Target for this search: a bulk modulus of 47.4 GPa, within 3.0 GPa, among 11 crystals of space group Cm that contain oxygen. The candidates are calculated one by one with SevenNet-0 in SevenNet. The candidates and their volume per atom, as obtained in earlier calculations, are as follows.

```json
[
  {"candidate": "Mg2Zn3O5", "volume per atom (Å³)": 12.364},
  {"candidate": "Sc2Al3InCu3O12", "volume per atom (Å³)": 11.209},
  {"candidate": "Zn2Ga2CdGeO8", "volume per atom (Å³)": 11.683},
  {"candidate": "Si2GeO6", "volume per atom (Å³)": 9.046},
  {"candidate": "GdYIn2O6", "volume per atom (Å³)": 14.772},
  {"candidate": "LuGaO3", "volume per atom (Å³)": 16.898},
  {"candidate": "Y2SiGeO7", "volume per atom (Å³)": 14.001},
  {"candidate": "Ti4Pb2ClO9F", "volume per atom (Å³)": 14.166},
  {"candidate": "ZnAl4CdO8", "volume per atom (Å³)": 10.505},
  {"candidate": "Al2GaInSiO8", "volume per atom (Å³)": 10.764},
  {"candidate": "Zn3In2GeO8", "volume per atom (Å³)": 12.284}
]
```

For crystals of space group Cm that contain oxygen, previous results indicate that the bulk modulus is mostly lower when the volume per atom is larger. This is used to order the candidates. The first calculation, for Ti4Pb2ClO9F, yielded 92.9 GPa. Too high. Following the rule of thumb, LuGaO3 was chosen next for its larger volume per atom of 16.898 Å³, and it gave 47.8 GPa. The result matches the target of 47.4 GPa, so this is the crystal that was looked for. The search took two runs.